A target minimum direct gap among crystals that contain silicon

The candidates are 14 crystals that contain silicon. The goal is a minimum direct gap of 6.5 eV, within 0.2 eV. Each candidate is calculated separately with rSCAN in VASP. The calculations start from structures that had already been relaxed with PBEsol. The table below gives the known mean atomic mass of each candidate.

\begin{tabular}{lr}
\hline
candidate & mean atomic mass (u) \\
\hline
Si7Ge (Amm2) & 33.65 \\
ZrSi3O8 (Pm) & 25.29 \\
SnSiO4 (F-43m) & 35.13 \\
ZrSi3O8 (Cmmm) & 25.29 \\
CdCu2SiTe4 (I-42m) & 97.25 \\
ScTaSi2O8 (I-4m2) & 34.17 \\
Si11Sn (Cm) & 35.64 \\
SiGeO4 (P6\_3mc) & 27.45 \\
Sc2ZnSiO6 (P-6m2) & 27.94 \\
Si6GeSn (Pm) & 44.98 \\
RuSi (P2\_13) & 64.58 \\
SiO2 (P6\_222) & 20.03 \\
TiSiO4 (F-43m) & 23.32 \\
TiSi3C4 (P-4m2) & 22.52 \\
\hline
\end{tabular}

In earlier results for crystals that contain silicon, the mean atomic mass and the minimum direct gap mostly move in opposite directions. Candidates with a higher mean atomic mass are therefore expected to have a smaller minimum direct gap. This guides the choice.

The first candidate is Si6GeSn. Its minimum direct gap comes out as 0.5 eV. The result lies below the target. The search moves to a lower mean atomic mass. The next candidate is SiO2, with 20.03 u. It yields 6.4 eV. This is the crystal the search was looking for. It was found after two runs.